The question is at which biaxial strain in the (001) plane the density of Ga3SbS4 (I4/mmm) equals 4.860 g/cm³, to within 0.010 g/cm³. It is answered by PBE calculations carried out in SIESTA. Runs are available only at the following settings: -4.5, -3, -1.5 and 0 %.

At 0 %, the calculated value is 4.566 g/cm³. The current result is too low. It is known that stretching a crystal usually lowers its density. Accordingly, -3 % is chosen next. Result: 4.745 g/cm³. From a linear estimate the target lies at about -4.9 %. At -4.5 %, the nearest available setting, the value is 4.855 g/cm³. The tolerance is met. No further runs are made.